ZrZn2 (cubic Laves): finding the strain along [001] under uniaxial stress that gives the wanted mean nearest-neighbour distance

At which strain along [001] under uniaxial stress does the mean nearest-neighbour distance of ZrZn2 (cubic Laves) reach 2.703 Å, within 0.002 Å? I answered this with PBEsol calculations in Quantum ESPRESSO 7.5. I have -3, -2, -1 and 0 % to choose from when setting up runs, and nothing in between.

I began with 0 % and got 2.717 Å.

The result so far is too high. Since stretching a crystal usually moves its atoms apart, I moved to −1 %, which gives 2.703 Å.

This lies within the tolerance, which ends the search after two runs.